We searched 8 crystals of space group Cmmm for one with a density of 5.88 g/cm³, within 0.30 g/cm³, calculating the density of each candidate in turn with r2SCAN in VASP.

For all candidates, the mean atomic mass was available in advance, as listed in the following table.

\begin{tabular}{lr}
\hline
candidate & mean atomic mass (u) \\
\hline
CrWO6 & 41.5 \\
Al4CuPt2Ir & 94.2 \\
Al2Co & 37.6 \\
W2MoS9 & 62.7 \\
TaNbAl10Pt4 & 82.7 \\
SrLiNb2O6 & 37.6 \\
MgZn4CdO6 & 41.2 \\
WMo & 139.9 \\
\hline
\end{tabular}

Previous results for crystals of space group Cmmm pointed to a higher density in those with a higher mean atomic mass, and this served as the guide for the search.

1. We started with WMo, which gave 14.66 g/cm³.
2. That was too high, so a crystal with a lower mean atomic mass came next: W2MoS9, whose mean atomic mass was 62.7 u. It gave 3.77 g/cm³.
3. The last two results, joined by a straight line, suggested a mean atomic mass of about 77.7 u. The next run was therefore for TaNbAl10Pt4, at 82.7 u, and gave 9.03 g/cm³.

No crystal was found. The guiding rule, together with the values obtained so far, narrowed the expected mean atomic mass to the range from 62.7 u to 82.7 u, yet no candidate left untried lay within it. The nearest value came from W2MoS9, which gave 3.77 g/cm³.